The search covers 10 crystals of space group C2. The goal is a Debye temperature of 411 K, within 20 K. One by one, candidates get a PBEsol calculation in the unnamed plane-wave code. Earlier calculations supply one number per candidate: its volume per atom. The table gives these numbers.

```
candidate,volume per atom (Å³)
Al2Ag2SeS3,21.45
Si5C7,9.68
In2Ag2SeS3,24.63
Cd2Si2AsP3,21.55
Zn2Ge2SbP3,21.54
Al2Ga4PN5,12.39
Mg2Si2AsP3,21.31
LaYTa2O8,12.80
ZnCd2Te3,31.91
Ga4Cu2P2Se3S,20.45
```

A rule of thumb guides the next pick. In earlier results for crystals of space group C2, those with a larger volume per atom mostly have a lower Debye temperature.

The first candidate is Ga4Cu2P2Se3S. Its Debye temperature comes out at 332 K. The result is below the target. We turn to a crystal with a smaller volume per atom: LaYTa2O8, at 12.80 Å³. Its result is 423 K. That matches the target of 411 K. The search ends here, after two runs.